Among 11 crystals of space group I-4m2, is there one whose minimum direct gap comes to 2.2 eV, within 0.1 eV? The minimum direct gap of each candidate is worked out in turn, using HSE06 in VASP 6.6.1. The structures used here come from an earlier relaxation with PBE, a different method from the one used for the values. For every candidate, the mean atomic mass is known in advance:

| candidate | mean atomic mass (u) |
|---|---|
| HfSi2GeO8 | 36 |
| NbSi2BiO8 | 41 |
| Ga3AsP2 | 58 |
| MgCd2Te3 | 105 |
| GaIn2As3 | 87 |
| LuNbSi2O8 | 38 |
| Al3AsP2 | 36 |
| Al3As2N | 41 |
| AlIn2Sb3 | 104 |
| Ga5As4P | 68 |
| Cd5TeSe4 | 101 |

The choice is guided by what earlier results show for crystals of space group I-4m2: those with a higher mean atomic mass mostly have a smaller minimum direct gap. We start with Ga3AsP2, which gives 2.0 eV. The result falls short, pointing to a crystal with a lower mean atomic mass. We take NbSi2BiO8, at 41 u, and obtain 2.1 eV. This crystal is the one the search set out to find.